Adjusting share of Sn replaced by Ge to reach a given mean nearest-neighbour distance in CdSnAs2 (I-42d)

For CdSnAs2 (I-42d), the share of Sn replaced by Ge giving a mean nearest-neighbour distance of 2.5051 Å, within 0.0040 Å, is located through PET-MAD-S 1.6 calculations in UPET 0.3.1. Calculations can be set up at 0, 25, 50, 75 and 100 % and at no other settings.

Starting at 0 % gives 2.6362 Å. The first run already used a setting at the end of the range, and its value came out too high. That leaves only the settings on one side of it, so the next run uses 25 %. It gives 2.5759 Å. From a straight line through the last two points, the target lies near 54 %. At 50 %, the nearest setting, the result is 2.5250 Å. Continuing in the same direction to 100 % gives 2.4979 Å. A straight line through the last two runs reaches the target near 87 %. The nearest available setting, 75 %, gives 2.5068 Å. With this result inside the tolerance, the search ends. It took five runs.